Among 12 crystals that contain cadmium, which one has a transverse speed of sound of 1.7 km/s (within 0.1 km/s)? We compute candidates singly with SevenNet-0 in SevenNet.

The table below lists the mean nearest-neighbour distance for each candidate, taken from earlier calculations.

| candidate | structure | mean nearest-neighbour distance (Å) |
|---|---|---|
| MgAl2Ga2CdO8 | Imm2 | 1.973 |
| Zn4CdS5 | I-4m2 | 2.386 |
| Cd5S4O | I-4m2 | 2.481 |
| CdF2 | fluorite | 2.374 |
| ZnCdO2 | R3m | 2.052 |
| Mn2CdO4 | I4_1/a | 2.006 |
| MgZn3Cd2O6 | R3 | 2.028 |
| Sc2Al3InCd3O12 | Cm | 2.001 |
| ScAlCd4O7 | P6_3/mmc | 2.102 |
| CaMg2ZnCd2O6 | Cm | 2.053 |
| CdCoSn2O6 | R3 | 2.091 |
| Cd2TeSe | P-4m2 | 2.749 |

To choose candidates, we use a trend from earlier results: among crystals that contain cadmium, a larger mean nearest-neighbour distance mostly comes with a lower transverse speed of sound. The first candidate is MgZn3Cd2O6, and its transverse speed of sound comes out as 2.4 km/s. Since the value is too high, we choose CdF2, with a larger mean nearest-neighbour distance of 2.374 Å, and obtain 1.8 km/s. With this the target 1.7 km/s is reached, and this crystal is our answer. The search uses two runs.